**Finding the biaxial strain in the (001) plane that gives FeNi2Ge (P4/mmm) a chosen maximum atomic spin moment**

For FeNi2Ge (P4/mmm), the maximum atomic spin moment should reach 2.134 μB, within 0.010 μB. The task is to find the biaxial strain in the (001) plane at which this happens. Each run is a PBEsol calculation in the unnamed code. Results can be computed for -2, -1, 0, +1 and +2 %, but not for any other setting.

At 0 %, the first run gives 2.052 μB. This is too low. One result is not enough to tell which way to change the setting. I therefore tried +2 %, which gives 2.141 μB. The result matches 2.134 μB within the tolerance. So the search stops after two runs. Interpolation between the runs suggests that 2.134 μB is reached exactly at about +1.84 %.